For AlBN2 (P-6m2), the pressure giving a band gap of 2.037 eV, with a tolerance of 0.020 eV, was searched for. The calculations were carried out at the LDA level using Quantum ESPRESSO 7.5. The geometries used were obtained from a preceding relaxation with PBE+D3(BJ). Calculations can be performed only at the following settings: 0, 1, 2 and 4 GPa.

A first calculation was made at 0 GPa, yielding 2.248 eV. A value above the target was obtained in the first run, which used a setting at one end of the range. The search is therefore continued on the one remaining side, with 2 GPa. The result is 2.043 eV. The target of 2.037 eV is thus met within the tolerance, and the search is ended after two runs.